**Screening of crystals of three elements for a given density**

Among 11 crystals of three elements, one with a density of 4.91 g/cm³ (tolerance 0.10 g/cm³) is sought. Candidates are calculated one by one using LDA in CP2K.

The known mean atomic mass of each candidate is listed below.

```
candidate,structure,mean atomic mass (u)
Ge2Se3S,P3m1,69.0
Si4GeSn,I-4m2,50.6
ZrPbTe3,R3m,136.2
ScGaS3,P3m1,42.2
Ge2SnN4,Imma,45.7
Ga4Se3S,Cm,68.5
SnPbSe2,R-3m,121.0
InBP2,R3m,46.9
Mg3ZnO4,P4/mmm,25.3
ZnIn2S4,P6_3mc,60.5
SbAsTe3,C2/m,115.9
```

Earlier results for crystals of three elements show that those with a higher mean atomic mass mostly have a higher density. This guides the choice of candidates.

1. Mg3ZnO4 is calculated first and gives 4.51 g/cm³.
2. Since the result is below target, ScGaS3 is chosen for its higher mean atomic mass of 42.2 u. It gives 3.48 g/cm³.
3. ScGaS3 deviates from the expected trend: its value moved away from the target. Mean atomic mass alone does not determine the outcome. Continuing. Since the result is below target, Ge2Se3S is chosen for its higher mean atomic mass of 69.0 u. It gives 5.49 g/cm³.
4. Linear estimate from the last two points: mean atomic mass about 61.3 u. The closest remaining candidate is ZnIn2S4, at 60.5 u, which yields 4.59 g/cm³.
5. A straight line through the two latest points meets the target near a mean atomic mass of 63.5 u, so Ga4Se3S (68.5 u) is chosen. Result: 4.96 g/cm³.

This crystal meets the target, and no further candidates need to be checked.